The search covers 12 crystals of space group Cm, with a density of states near the Fermi level of 0.86 states/eV per atom, within 0.04 states/eV per atom, as the aim. One candidate at a time is calculated with PBE in SIESTA 5.4.2. The geometries come from an earlier relaxation with PBEsol.

The table gives the known mean atomic mass of each candidate.

| candidate | mean atomic mass (u) |
|---|---|
| HfTi | 113.18 |
| CdCo4O5 | 42.81 |
| Si7C | 26.08 |
| Si3GeC | 33.78 |
| CoNiPt2 | 126.95 |
| Ga2SbAs | 84.03 |
| Si6SnC3 | 32.33 |
| In2SbAs | 106.58 |
| LaTi2RuO6 | 43.17 |
| IrRu4 | 119.30 |
| Al2SbAs | 62.66 |
| LaTi2SbO6 | 45.24 |

Since earlier results for crystals of space group Cm mostly pair a higher mean atomic mass with a higher density of states near the Fermi level, the search is steered accordingly.

For LaTi2SbO6, the first candidate, the density of states near the Fermi level comes out as 0.13 states/eV per atom. Since the result is too low, IrRu4 is taken next, with its higher mean atomic mass of 119.30 u. It gives 0.78 states/eV per atom. A straight line through the two latest results suggests a mean atomic mass near 128.42 u. The remaining crystal closest to it is CoNiPt2 (126.95 u), with a result of 1.14 states/eV per atom. The search ends here. Its guiding rule and the values found so far require a mean atomic mass between 119.30 u and 126.95 u, a range that none of the untried candidates occupies. The closest value, 0.78 states/eV per atom, was found for IrRu4.